The biaxial strain in the (110) plane that brings Ba2TaInO6 (P4/mmm) to a chosen density

At what biaxial strain in the (110) plane does the density of Ba2TaInO6 (P4/mmm) reach 7.57 g/cm³, within 0.01 g/cm³? Calculations with PET-OMat-S in UPET 0.3.1 answer the question. Runs were possible at a fixed set of values, namely -1.5, -1, -0.5 and 0 %.

A first run at 0 % returns 7.42 g/cm³. So far the value is too low. Physics tells us that stretching a crystal usually lowers its density. That points the search toward -0.5 %. The run there gives 7.47 g/cm³. A linear estimate from the last two runs puts the target near -1.50 %. We run at -1.5 %, the nearest setting. The result is 7.57 g/cm³. It lies within the tolerance of the target. No further run is needed.

Here are all the runs, in the order they were carried out.

| strain (%) | density (g/cm³) |
|---|---|
| 0 | 7.42 |
| -0.5 | 7.47 |
| -1.5 | 7.57 |